I was looking for one among 9 crystals of space group Pnnm with a band gap of 5.26 eV, to within 0.20 eV. Each candidate was calculated in turn in Quantum ESPRESSO 7.5 using PBEsol. Values of formation energy for all candidates were available from earlier calculations, as follows:

```
candidate  formation energy (eV/atom)
AlGaCu2O4                     -1.7436
SiC                            0.0927
CoSb2                         -0.1884
OsAs2                         -0.2191
OsP2                          -0.6018
CoB4                          -0.0942
OsSb2                         -0.0057
MgBe2B2O6                     -2.4431
Mg3B2O6                       -2.7313
```

For crystals of space group Pnnm, a higher formation energy had mostly gone with a smaller band gap in earlier results. I chose candidates with that in mind.

First I calculated SiC. Its band gap was 0.15 eV.

Too low, so I moved to a lower formation energy and tried Mg3B2O6, whose formation energy is -2.7313 eV/atom. The result was 5.33 eV.

That matched the target of 5.26 eV within the tolerance, which made this crystal the answer.